We look for a crystal with a bulk modulus of 188.5 GPa, within 2.0 GPa, among 14 crystals that contain lutetium. Each candidate is calculated separately with MACE-MPA-0+D3(BJ), using MACE.

For each candidate, the volume per atom has been computed before. The following table lists these values.

| candidate | structure | volume per atom (Å³) |
|---|---|---|
| Lu4SO5 | C2 | 14.74 |
| LaLuY2O6 | Pm | 13.98 |
| LuInSi2O7 | C2 | 12.37 |
| Lu2SO2 | Ima2 | 16.07 |
| LuV2BiO8 | I-4 | 12.20 |
| LuGaO3 | R32 | 11.61 |
| LaLuTa2O8 | C2 | 12.74 |
| LuGa3O6 | R3 | 10.64 |
| LuNbSi2O8 | I-4m2 | 10.99 |
| LuYSi2O7 | C2 | 12.84 |
| LuYAl2O6 | Imm2 | 10.01 |
| LuYTa2O8 | P2 | 12.12 |
| LuY3O6 | R3 | 14.32 |
| LuGa3O6 | Cm | 11.79 |

The search is guided by a trend seen in earlier results for crystals that contain lutetium, where a larger volume per atom mostly comes with a lower bulk modulus.

The first candidate is Lu4SO5, and its bulk modulus comes out as 123.7 GPa.

The value is below the target. The next candidate therefore has a smaller volume per atom: LuGa3O6 (R3), at 10.64 Å³, gives 182.1 GPa.

A straight line through the last two results puts the target at a volume per atom of about 10.19 Å³. Of the crystals left, LuYAl2O6 comes nearest (10.01 Å³), and it gives 188.3 GPa.

The result falls within the tolerance, so this crystal is the one sought, found after three runs.